The goal is a transverse strain of 0.20 % for ZrN (NiAs type), within 0.02 %, by adjusting the strain along [0001] under uniaxial stress. The runs below were done with PBEsol in VASP. The set of settings is fixed at -1, -0.5, +0.5 and +1 %, and runs outside that set are not possible.

I started at +1 %, which gives −0.20 %. The value so far is too low. Since a crystal that is stretched in one direction usually shrinks across it, the next setting to try is −0.5 %, which gives 0.10 %. Drawing a straight line through the last two points puts the target near −1.00 %. I used −1 %, the closest available setting, and got 0.20 %. That is within tolerance of the target, so the search stops here.

For reference, the table below lists every run from above in the order they were run.

| strain (%) | transverse strain (%) |
|---|---|
| 1 | −0.20 |
| −0.5 | 0.10 |
| −1 | 0.20 |